A target ionisation energy among films with (001) faces

Goal: an ionisation energy of 8.711 eV (tolerance 0.200 eV) among 11 films with (001) faces. Method: HSE06@PBE in GPAW, one candidate per run. All structures used here had first been relaxed with PBEsol.

Earlier calculations provide the band gap for all candidates. I list them here.

| candidate | crystal structure | film | band gap (eV) |
|---|---|---|---|
| GeSnO4(001) | P2_1/c | 9.8 Å | 2.3 |
| Si5S2O8(001) | – | 9 Å, S at the surface | 4.2 |
| KSbF6(001) | Fm-3m | 13.6 Å | 7.7 |
| SiGeN2O(001) | P2_1 | 19.3 Å | 4.3 |
| BaCl2(001) | Pnma | 4.7 Å | 7.1 |
| HfO2(001) | P4_2/mnm | 6.4 Å | 5.8 |
| Ba2ZrO4(001) | I4/mmm | 20.2 Å | 4.2 |
| PbTe(001) | rock salt | 9.6 Å | 1.1 |
| LaNbO4(001) | I4_1/a | 8.6 Å | 6.0 |
| GaAlN2(001) | – | 8 Å, Al at the surface | 3.4 |
| Zr3Hf2O10(001) | – | 8 Å, Hf at the surface | 5.1 |

For films with (001) faces, earlier results show that a larger band gap mostly goes with a higher ionisation energy, and I choose the next candidate on that basis.

I began with LaNbO4(001), whose ionisation energy I calculated as 8.024 eV. The result is below the target. Next came BaCl2(001), with a larger band gap of 7.1 eV, which gave 8.762 eV. This crystal is the one I was looking for.